Here the question is which of 10 crystals of space group R-3m reaches a mean nearest-neighbour distance of 3.21 Å, within 0.04 Å. The candidates are calculated with PET-OMAD-S in UPET 0.3.1, one at a time.

The following table lists the candidates together with their mean atomic mass, which is already known.

```
candidate   mean atomic mass (u)
LiMoO2                        34
RuRe                         144
Hf4TaC2N3                     96
Ge3SnSe2S6                    57
InSbTe2                      123
K4BeP2                        32
KBiTe2                       126
SiC4                          15
CuAg                          86
Bi4Se3                       153
```

Since earlier results for crystals of space group R-3m show that a higher mean atomic mass mostly goes with a larger mean nearest-neighbour distance, we can use the mean atomic mass to guide the choice.

The search starts with Ge3SnSe2S6, which gives 2.46 Å. Below the target: a higher mean atomic mass is needed, and KBiTe2, at 126 u, gives 3.23 Å. Since the result lies within the tolerance of the target, this is the crystal we were searching for.